Matching a target work function among films that contain carbon

Among 12 films that contain carbon, one with a work function of 2.91 eV, within 0.03 eV, was sought. Candidates were calculated one after another with PBEsol, using VASP. The following table lists the mean nearest-neighbour distance of every candidate, as obtained in earlier calculations.

\begin{tabular}{lrrr}
\hline
candidate & crystal structure & film & mean nearest-neighbour distance (Å) \\
\hline
GePb2C(11-20) & R3m & 6.1 Å & 2.185 \\
V2SiC(11-20) & R-3m & 4.3 Å & 2.058 \\
TaNbCN(11-20) & R-3m & 4.7 Å & 2.138 \\
TiSi3C4(11-20) & P3m1 & 4.7 Å & 1.841 \\
HfTaCN(11-20) & R3m & 9.5 Å & 2.144 \\
Ti4CN(100) & I-4m2 & 6.2 Å & 2.033 \\
Lu2Y4C3(10-11) & – & 9 Å, Lu at the surface & 2.355 \\
Nb2CN(001) & Pmmn & 6.3 Å & 2.127 \\
Ta2CN(11-20) & P3m1 & 6.5 Å & 1.996 \\
CeNi2B2C(100) & I4/mmm & 3.6 Å & 1.807 \\
Ti4Al2CN(10-10) & P-3m1 & 10.4 Å & 2.226 \\
TiMoC(11-20) & P3m1 & 4.5 Å & 2.025 \\
\hline
\end{tabular}

The choice of candidates followed earlier results for films that contain carbon, in which a larger mean nearest-neighbour distance mostly came with a smaller work function.

The search began with TiSi3C4(11-20), which gave 4.79 eV. To bring the value down, Lu2Y4C3(10-11) was calculated next, its mean nearest-neighbour distance being 2.355 Å and thus larger. The result was 2.90 eV. This crystal matched the target of 2.91 eV, and the search was ended after two runs.